Using PBE+D3(BJ) in GPAW, we calculate the interlayer binding energy of 12 sheets that contain gallium one by one until a value of 0.2993 J/m², within 0.0050 J/m², is found. We begin from the layer spacing of the candidates, taken from earlier calculations and given in the table that follows.

| candidate | form | layer spacing (Å) |
|---|---|---|
| GaSe | turned 180°, Se over Se | 8.6150 |
| GaCBr | parallel, Br over Ga | 10.1981 |
| GaInSeS | turned 180°, Se over S | 8.7243 |
| Ga2SeS | turned 180°, S over a hollow | 7.8061 |
| GaInTeSe | parallel, Se over Te | 9.1204 |
| GaInS2 | parallel, S over a hollow | 7.9034 |
| GaInSe2 | turned 180°, Se over a hollow | 8.1184 |
| GaTe | turned 180°, Te over Ga | 8.3657 |
| GaTlTeSe | parallel, Te over a hollow | 8.2429 |
| GaInTe2 | turned 180°, Te over Te | 9.3925 |
| GaS | turned 180°, S over a hollow | 7.7082 |
| Ga2TeSe | turned 180°, Te over a hollow | 8.0440 |

To guide the choice, we rely on earlier results for sheets that contain gallium: in these, a larger layer spacing is mostly found together with a lower interlayer binding energy.

The search opens with GaTlTeSe, which gives 0.3374 J/m². We are above the target, so a crystal with a larger layer spacing comes next. For GaInSeS, with 8.7243 Å, the value is 0.1924 J/m². A linear estimate based on the last two points places the target at a layer spacing of roughly 8.3694 Å. We therefore calculate GaTe, whose layer spacing of 8.3657 Å is closest, and obtain 0.3005 J/m². The result agrees with the target within the tolerance, so the search ends with this crystal.